Consider 9 crystals that contain silver. Using GFN1-xTB in tblite, we calculate the maximum zone-centre phonon frequency without LO shift candidate by candidate until one reaches 149.2 cm⁻¹ within 5.0 cm⁻¹. Earlier calculations give the mean nearest-neighbour distance of each candidate, as listed in the table below.

```
candidate         mean nearest-neighbour distance (Å)
CuAg3Cl4 (P-43m)                               2.4646
CuAgCl2 (P3m1)                                 2.4286
CdAgC12 (P6/mmm)                               1.7254
MgAg6Cl8 (Fm-3m)                               2.6079
AgI (rock salt)                                3.0696
Ag3BrCl2 (Immm)                                2.7808
NaAg4I5 (C2/m)                                 3.0214
CuAg3I4 (R-3m)                                 3.0039
Ag2I3 (R-3c)                                   2.9227
```

Earlier results for crystals that contain silver show that mean nearest-neighbour distance and maximum zone-centre phonon frequency without LO shift mostly move in opposite directions, so that a larger mean nearest-neighbour distance tends to go with a smaller value of maximum zone-centre phonon frequency without LO shift. We use this to guide the choice among the candidates.

1. The search opens with MgAg6Cl8, whose maximum zone-centre phonon frequency without LO shift is 240.3 cm⁻¹.
2. We are above the target and therefore move to a larger mean nearest-neighbour distance. For Ag3BrCl2, at 2.7808 Å, we find 184.8 cm⁻¹.
3. A linear estimate from the last two points places the target at a mean nearest-neighbour distance of roughly 2.8917 Å. We therefore take Ag2I3 (2.9227 Å), the nearest of those left, and obtain 148.0 cm⁻¹.

We have therefore found the crystal we were looking for, after three runs in total.